**Which biaxial strain in the (0001) plane gives GeBi3SbTe7 (P3m1) the minimum direct gap we want**

The task is to find the biaxial strain in the (0001) plane at which GeBi3SbTe7 (P3m1) has a minimum direct gap of 0.405 eV, within 0.020 eV. I use LDA (VWN) calculations in FLEUR for it. The structures come from an earlier relaxation with rev-vdW-DF2, not with the method used here. The available runs cover -3, -1.5, 0, +1.5 and +3 %, with nothing in between.

The first run, at 0 %, gives 0.281 eV. That is too low, and one run does not tell me which way to go, so I make a second run at +3 %. It gives 0.172 eV. The linear estimate from the last two runs puts the target at about -3.4 %. At -3 %, the closest setting I can use, the value is 0.440 eV. The target sits between what -3 % and 0 % give. I run -1.5 %, between them, which gives 0.355 eV. Although 0.405 eV falls between the results for the neighbouring settings -3 % and -1.5 %, neither of them comes within the tolerance, so the search ends without a match. Of the two, -3 % comes closest with 0.440 eV, and interpolating linearly between them puts the target near -2.4 %.

The table below lists all the runs I describe above, in the order I ran them.

```
strain (%),minimum direct gap (eV)
0,0.281
3,0.172
-3,0.440
-1.5,0.355
```